We are looking for a crystal among 16 crystals that contain cadmium whose density is 4.696 g/cm³, give or take 0.100 g/cm³. Each candidate is calculated separately with PBEsol in VASP. The following table gives the known mean atomic mass for each candidate.

| candidate | structure | mean atomic mass (u) |
|---|---|---|
| Cs4Cd3PbBr12 | Im-3m | 101.75 |
| KCdHCO3 | P-6m2 | 30.36 |
| BeCd2Te3 | P3m1 | 102.77 |
| SrLi2CdH6 | P4/mmm | 22.00 |
| Zn2Cd3Se5 | R3m | 86.28 |
| ZnCd2HgSe3S | Pm | 94.97 |
| Mg3CdO4 | Pm | 31.17 |
| Cs2CdSnCl6 | P4/mmm | 70.96 |
| CdTe | P6_222 | 120.00 |
| MgCd | CsCl type | 68.36 |
| BaSrCd4As4 | C2/m | 97.43 |
| MgCd3Te2SeS | Pmm2 | 90.97 |
| MgCdAsCl | P3m1 | 61.77 |
| MgCd3Se2S2 | Cm | 72.95 |
| CdPt3O6 | Cmmm | 79.36 |
| In2Cd3SnO8 | Cm | 58.11 |

Within crystals that contain cadmium, earlier results link the two properties. Crystals with a higher mean atomic mass mostly have a higher density, and we pick the next candidate with this in mind.

1. The first candidate is Zn2Cd3Se5, and its density comes out as 5.546 g/cm³.
2. Too high. We pick MgCd3Se2S2, whose mean atomic mass is lower at 72.95 u, and obtain 4.677 g/cm³.

This crystal meets the target of 4.696 g/cm³ within the tolerance, so we stop after two runs.